Screening films that contain hafnium for a chosen maximum atomic spin moment

The task is to find which of 8 films that contain hafnium reaches a maximum atomic spin moment of 2.25 μB ±0.09 μB. Candidates are run one by one with PBEsol in GPAW. Earlier calculations give the mean nearest-neighbour distance of each candidate:

| candidate | crystal structure | film | mean nearest-neighbour distance (Å) |
|---|---|---|---|
| HfTaCrN3(010) | Imm2 | 8.7 Å | 2.0927 |
| Hf2Fe3Co5(110) | – | 10 Å, Hf at the surface | 2.4038 |
| HfTiCrN3(010) | Imm2 | 4.3 Å | 2.0831 |
| HfMnAl2Ge2(100) | – | 8 Å, Hf at the surface | 2.4714 |
| HfCo(110) | CsCl type | 8.8 Å | 2.5769 |
| HfTiZn(001) | – | 11 Å, Hf at the surface | 2.7717 |
| ZrHfCu(001) | – | 11 Å, Hf at the surface | 2.7644 |
| Hf3V2O10(001) | – | 8 Å, V at the surface | 1.9005 |

The choice uses a trend from earlier results for films that contain hafnium: where the mean nearest-neighbour distance is larger, the maximum atomic spin moment is mostly smaller. First up: HfTiZn(001), giving 0.11 μB. Too low. A smaller mean nearest-neighbour distance should help, so the next candidate is HfTaCrN3(010), with a mean nearest-neighbour distance of 2.0927 Å. It gives 2.28 μB. This crystal fits, so the search stops.